Among 12 crystals that contain zirconium, which one comes to a maximum zone-centre phonon frequency without LO shift of 311.5 cm⁻¹, within 30.0 cm⁻¹? To find out, PET-OMat-S calculations are run in UPET, one crystal at a time.

The table below collects the volume per atom for every candidate, as found in earlier calculations.

| candidate | structure | volume per atom (Å³) |
|---|---|---|
| Zr2Pb3Te7 | I4/mmm | 34.794 |
| ZrSi3Ge4 | P3m1 | 23.595 |
| Zr5HfN6 | C2/m | 12.059 |
| BaZrTe3 | P6_3/mmc | 35.103 |
| Ca2ZrMnBi4 | P-4m2 | 28.616 |
| ZrSiGe2O8 | Cmm2 | 10.148 |
| ZrCu2PbS4 | Pm | 20.337 |
| Zr2Hf2CN3 | R-3m | 12.151 |
| ZrIn | CsCl type | 22.471 |
| ZrTiO4 | C2/m | 13.664 |
| Zr2PC | P-3m1 | 15.662 |
| Zr2HfCN2 | C2/m | 12.301 |

In previous results for crystals that contain zirconium, the maximum zone-centre phonon frequency without LO shift is mostly lower when the volume per atom is larger. That trend guides which candidate to try.

The search begins with ZrSiGe2O8, whose maximum zone-centre phonon frequency without LO shift is 822.1 cm⁻¹.

Too high, so a larger volume per atom is wanted next. Zr2Pb3Te7, with 34.794 Å³, gives 223.2 cm⁻¹.

Through the last two results a straight line suggests a volume per atom near 31.160 Å³. Ca2ZrMnBi4, at 28.616 Å³, is the nearest of the remaining candidates and gives 179.4 cm⁻¹.

Ca2ZrMnBi4 does not follow the rule of thumb: its result is further from the target. Other factors besides volume per atom play a part, so we go on. Since the value lies below the target, we take ZrIn, whose volume per atom is smaller at 22.471 Å³. Its result is 163.9 cm⁻¹.

Against expectation, the result for ZrIn is further off. So more than the volume per atom matters, and we keep searching. Since the value lies below the target, we take Zr2PC, whose volume per atom is smaller at 15.662 Å³. Its result is 498.0 cm⁻¹.

A straight line through the last two results puts the target at a volume per atom of about 19.463 Å³. Of the crystals left, ZrCu2PbS4 comes nearest, at 20.337 Å³, and gives 332.1 cm⁻¹.

That matches the target 311.5 cm⁻¹ within the tolerance, and the search ends after six runs.